This search looks among 11 crystals that contain tin for one with a longitudinal speed of sound of 7.28 km/s, within 0.20 km/s. Candidates are calculated one by one with MACE-MPA-0 in MACE.

Earlier calculations report the mean nearest-neighbour distance for all candidates. The values are collected in the following table.

```
candidate   structure  mean nearest-neighbour distance (Å)
Zn3Ag3GeSn         Pm                               2.7783
Fe3Ni3Sn2       P-6m2                               2.5383
HfSiGeSnO8        P-1                               1.8745
AgPd2Sn        P4/mmm                               2.8416
HfSi2SnO8          Pm                               1.8724
AlCuSn2O6          R3                               1.9959
CuAu2Sn3         C2/m                               2.7499
Si5GeSn2         Cmm2                               2.4575
InAgSnO4       Pmc2_1                               2.1454
Ba2TaSnO6       Fm-3m                               2.2347
Si5Sn            Imm2                               2.4143
```

Among crystals that contain tin, a larger mean nearest-neighbour distance mostly goes with a lower longitudinal speed of sound. This follows from earlier results and guides the search.

First, Si5GeSn2 is calculated. The result is 5.33 km/s. The value falls short of the target. AlCuSn2O6, whose mean nearest-neighbour distance is smaller at 1.9959 Å, is calculated next. It gives 6.36 km/s. This is too low, so the next candidate has a smaller mean nearest-neighbour distance: HfSi2SnO8, with 1.8724 Å. It gives 7.69 km/s. By a linear estimate, the target needs a mean nearest-neighbour distance of about 1.9105 Å. Among the remaining crystals, HfSiGeSnO8 is closest at 1.8745 Å. Its result is 7.31 km/s. This crystal is the one we looked for. The search ends here.